## Finding the share of Si replaced by Ge that gives Si3N4 (P6_3/m) a target mean nearest-neighbour distance

This search asks at which share of Si replaced by Ge the mean nearest-neighbour distance of Si3N4 (P6_3/m) reaches 1.807 Å, within 0.005 Å. PBEsol calculations in the unnamed code answer it. For this question, the data set offers runs at 0, 16.7, 50, 83.3 and 100 % and nowhere else.

Starting at 100 %, the calculation gives 1.837 Å. A value that is too high at the outermost setting leaves only one direction open. The search therefore tries 50 % next and obtains 1.762 Å. A straight line through the last two runs reaches the target at about 80 %. The nearest available setting is 83.3 %, which gives 1.807 Å. This lies within the tolerance, so the search stops.